Out of 10 copper-doped crystals that contain silicon, I wanted one whose substitution energy came to 1.242 eV within 0.040 eV. I ran MACE-MPA-0 calculations in MACE, one candidate after another. For each candidate, the change in volume per atom from earlier calculations is shown in the table.

```
candidate	crystal structure	defect	change in volume (%)
Pd2Si	antifluorite	Cu-doped, cell of 24 atoms	-0.446
ZrNi2Si2	I4/mmm	Cu-doped, cell of 25 atoms	0.305
CoSi2	fluorite	Cu-doped, cell of 24 atoms	1.422
CoNiSi4	P4/mmm	Cu-doped, cell of 24 atoms	1.169
Co3NiSi4	R3	Cu-doped, cell of 32 atoms	0.520
MgCdSiSnO6	R3	Cu-doped, cell of 40 atoms	2.421
Ni4Pt4Si5Ge3	Pm	Cu-doped, cell of 32 atoms	0.459
CoSi	P2_13	Cu-doped, cell of 32 atoms	0.661
Co4Si3Ge	R3	Cu-doped, cell of 32 atoms	0.753
NiPdPt2Si4	Pm	Cu-doped, cell of 32 atoms	0.507
```

Among copper-doped crystals that contain silicon, earlier results showed change in volume per atom and substitution energy mostly rising together: a larger change in volume per atom usually meant a higher substitution energy. This guided the choice.

The search began with Cu-doped Pd2Si, for which I got 1.100 eV. That was too low, so I took a crystal with a larger change in volume per atom next: Cu-doped ZrNi2Si2, with a change in volume per atom of 0.305 %. It gave 0.815 eV. The step to Cu-doped ZrNi2Si2 led away from the target, against expectation, so the change in volume per atom did not tell the whole story. The search continued. Since the value was too low, I went for Cu-doped Co3NiSi4, with a larger change in volume per atom of 0.520 %. It came out at 1.455 eV. The last two points, on a straight line, pointed to a change in volume per atom of about 0.448 %. Among the remaining crystals, Cu-doped Ni4Pt4Si5Ge3 with 0.459 % was closest. It gave 1.141 eV. Too low, so I moved to a larger change in volume per atom and tried Cu-doped NiPdPt2Si4, whose change in volume per atom is 0.507 %. The result was 1.233 eV. With this crystal inside the tolerance, the search was complete after five runs.